Among 9 crystals that contain arsenic, a crystal with a bulk modulus of 63 GPa, within 1 GPa, is sought. Candidates are calculated one after the other with PET-OMAD-S in UPET 0.3.1.

Values of volume per atom from earlier calculations are given below for each candidate.

| candidate | volume per atom (Å³) |
|---|---|
| Al6AsN5 (Pm) | 12.1 |
| Al3GaSb2AsP (Pm) | 25.0 |
| GaIn4As5 (I-4m2) | 27.1 |
| AlGa2SbAs2 (Cm) | 24.6 |
| Al2SbAs (Pmc2_1) | 25.8 |
| Cs2CuAsBr6 (P4/mmm) | 29.7 |
| AlB2SbAs2 (P3m1) | 18.1 |
| Al2Ga2InAs5 (I-4m2) | 23.8 |
| ZnSnAsP (Cc) | 23.6 |

In choosing candidates, use is made of earlier results for crystals that contain arsenic, in which a lower bulk modulus was mostly found where the volume per atom was larger.

A first calculation was made for AlGa2SbAs2, giving 59 GPa. Since the result was too low, Al2Ga2InAs5 was chosen next for its smaller volume per atom of 23.8 Å³. A value of 63 GPa was obtained. With this result, the crystal sought is identified, and the search is stopped.